### Which pressure gives In (I4/mmm) the wanted basal-plane Drude plasma energy

Target: a basal-plane Drude plasma energy of 10.387 eV for In (I4/mmm), within 0.050 eV. The pressure is varied. Runs use PBE in FLEUR MaX-R8.1. Runs are available only at 0, 1, 2, 3 and 4 GPa.

First run: 0 GPa, giving 10.131 eV.

First run: extreme setting, value too low. Remaining settings lie on one side. Run at 2 GPa gives 10.661 eV.

A straight line through the two latest runs meets the target at about 1.0 GPa. At 1 GPa, the nearest setting, the run gives 10.411 eV.

This meets the target of 10.387 eV. No further runs.